### Finding a crystal with a chosen maximum zone-centre phonon frequency without LO shift among crystals that contain titanium

We search 12 crystals that contain titanium for one with a maximum zone-centre phonon frequency without LO shift of 651 cm⁻¹, allowing 20 cm⁻¹ either way. Each candidate is calculated on its own, with PET-OMat-S in UPET 0.3.1.

The table below lists the volume per atom for each candidate, taken from earlier calculations.

```
candidate,structure,volume per atom (Å³)
HfTiCoSi2,I-4m2,15.1
TiVMoN3,Imm2,9.5
TiCuMo,P4/nmm,14.7
Ti2TaNbRu4,P4/mmm,15.3
TiSiO4,Cmmm,9.4
Ti4WCN4,P3m1,10.1
TiNbAl2,P4/mmm,16.6
Ti3Co8Mo,R3m,12.1
TiNb3O8,P2/m,11.9
ZrTiPb2S6,Amm2,25.2
HfTi2TaSi4,Pmmm,15.8
TiGe3,I4/mmm,17.2
```

Earlier results for crystals that contain titanium show that those with a larger volume per atom mostly have a lower maximum zone-centre phonon frequency without LO shift. We use this to guide our choice. For Ti2TaNbRu4, the first one we try, the maximum zone-centre phonon frequency without LO shift is 259 cm⁻¹. That is too low, so next we try a crystal with a smaller volume per atom: TiSiO4, whose volume per atom is 9.4 Å³. It gives 830 cm⁻¹. A straight line through the last two results puts the target at a volume per atom of about 11.2 Å³. Of the crystals left, TiNb3O8 comes nearest, with 11.9 Å³, and it gives 657 cm⁻¹. That is the crystal we wanted. The search ends here.